The density of NbP (I4_1md) is to be brought to 8.8 g/cm³, within 0.2 g/cm³, by choosing the share of Nb replaced by Ta. The calculations use GPAW with PBE. Calculations can be done at 0, 25, 50, 75 and 100 % and at no other setting.

Starting at 0 %, the result is 6.4 g/cm³. A value that is too low at the outermost setting leaves a single direction open. The search therefore continues with 25 % and obtains 7.6 g/cm³. A straight line through the two latest results crosses the target near 50 %. The closest available setting is 50 %, and it yields 8.7 g/cm³. The result lies close enough to 8.8 g/cm³, so the search stops after three runs.